A linear thermal expansion coefficient at 300 K of 39.5 ×10⁻⁶/K, within 1.0 ×10⁻⁶/K, is wanted from one of 14 crystals of space group Pm-3m. Calculations with PBEsol in VASP test the candidates one after another.

We already know the Debye temperatures from earlier calculations. They are:

| candidate | elastic Debye temperature (K) |
|---|---|
| Sc3HfN4 | 761 |
| CsRb3Br4 | 131 |
| MgNi3C | 475 |
| CaPb3F8 | 262 |
| Li8Se3S | 419 |
| CsK3I4 | 117 |
| Ca3CdO4 | 557 |
| Sr4SeS3 | 316 |
| YRh3B | 438 |
| Sc4AsP3 | 505 |
| ZrTi3N4 | 845 |
| Sc3TiN4 | 930 |
| Sc3ZrN4 | 856 |
| Zr3TaC4 | 675 |

In crystals of space group Pm-3m, a higher Debye temperature tends to come with a smaller linear thermal expansion coefficient at 300 K. Earlier results show this, and it steers the next pick.

The first candidate is Li8Se3S. Its linear thermal expansion coefficient at 300 K comes out as 23.1 ×10⁻⁶/K.

That is too low. So we take a crystal with a lower Debye temperature: CsK3I4, at 117 K. It gives 43.2 ×10⁻⁶/K.

With a straight line through the last two results, we expect the target near a Debye temperature of 173 K. We take CsRb3Br4 (131 K) and get 39.6 ×10⁻⁶/K.

This crystal fits. No further candidate is needed.